This memo reports a search for the shear strain between [001] and [110] at which InP (zinc blende) has a band gap of 0.44 eV, to within 0.01 eV. All runs use PBEsol in the unnamed plane-wave code. Runs are available only at 0, +1.8, +3.6 and +5.4 %.

The first run, at 0 %, gives 0.57 eV.

Too high at the extreme setting means every candidate left lies on one side of it. The next run uses +1.8 % and returns 0.51 eV.

Drawing a straight line through the last two results puts the target near +3.9 %. At +3.6 %, the nearest setting available, the result is 0.44 eV.

That is within tolerance of the target, so the search stops here.